### Finding the strain along [0001] under uniaxial stress that gives RbCa4AsO3 (P-6m2) a chosen maximum zone-centre phonon frequency without LO shift

For RbCa4AsO3 (P-6m2), we search for the strain along [0001] under uniaxial stress that gives a maximum zone-centre phonon frequency without LO shift of 478.7 cm⁻¹ within 0.4 cm⁻¹. The calculations use PBE in Quantum ESPRESSO. Calculations are possible at -1.6, -0.8, 0, +0.8 and +1.6 % and at no intermediate or further settings.

The search begins at −1.6 %, where the result is 476.4 cm⁻¹. A first result below the target at the outermost setting leaves only one direction open. The search therefore turns to 0 % and finds 480.9 cm⁻¹. A linear estimate from the last two runs places the target near −0.78 %. We run at −0.8 %, the closest setting available, and obtain 478.7 cm⁻¹. The value falls within the tolerance, and the search concludes here.